Selection of a crystal from films with (11-20) faces by its ionisation energy

Among 10 films with (11-20) faces, we look for an ionisation energy of 6.0 eV, within 0.1 eV, by computing one candidate at a time with PBE+D3(BJ) in SIESTA. All calculations use structures that we first relax with r2SCAN. Earlier calculations provide the band gap of each candidate, listed in the following table.

```
candidate         crystal structure    film  band gap (eV)
Al2AsP(11-20)                   R3m   3.9 Å           2.20
CsCd4P3(11-20)                 R-3m   6.5 Å           0.35
GaAlAs2(11-20)                  R3m  12.2 Å           1.03
NaBiS2(11-20)                  R-3m  16.3 Å           1.60
CaSb2O6(11-20)                P-31m  10.6 Å           1.91
MgZnSe2(11-20)                 P3m1   6.2 Å           2.78
InB3Sb2P2(11-20)                R3m   3.7 Å           1.03
CaAgAs(11-20)              P6_3/mmc   8.8 Å           0.37
In3AsP2(11-20)                 P3m1   4.3 Å           1.84
CaClF(11-20)               P6_3/mmc   9.8 Å           5.30
```

Earlier results for films with (11-20) faces show that those with a larger band gap mostly have a higher ionisation energy, and this guides the choice of candidates. For GaAlAs2(11-20), the first candidate, the calculation gives 5.0 eV. To bring the value up, we move to Al2AsP(11-20), which has a larger band gap (2.20 eV). Its result is 5.7 eV. A linear estimate from the last two results places the target near a band gap of 2.70 eV. The nearest remaining candidate, MgZnSe2(11-20) with 2.78 eV, yields 6.0 eV. This crystal fulfils the criterion, which concludes the search.